# Dependence of the minimum direct gap of SiO2 (P3_221) on pressure

The search described here concerns the pressure at which the minimum direct gap of SiO2 (P3_221) attains 8.280 eV, allowing a deviation of 0.010 eV. It relies on calculations with HSE06@PBE, run in GPAW. Structural relaxation preceded these calculations and was performed with LDA. Calculations can be performed only at the following settings: 0, 1.5, 3 and 4.5 GPa.

A first calculation is carried out at 1.5 GPa and returns 8.243 eV. The result lies below the target. Since one run alone does not show which way to go, a further calculation follows at 0 GPa. It yields 8.147 eV. The last step went in the wrong direction. The next run is therefore made at 3 GPa, on the other side, and gives 8.313 eV. Between the neighbouring settings 1.5 GPa and 3 GPa the computed value passes through the target of 8.280 eV, but neither calculation comes within the tolerance. The best available result is that of 3 GPa, at 8.313 eV, while a linear estimate between the two places the target near 2.3 GPa.

All of the runs are collected below, in the sequence in which they were made.

| pressure (GPa) | minimum direct gap (eV) |
|---|---|
| 1.5 | 8.243 |
| 0 | 8.147 |
| 3 | 8.313 |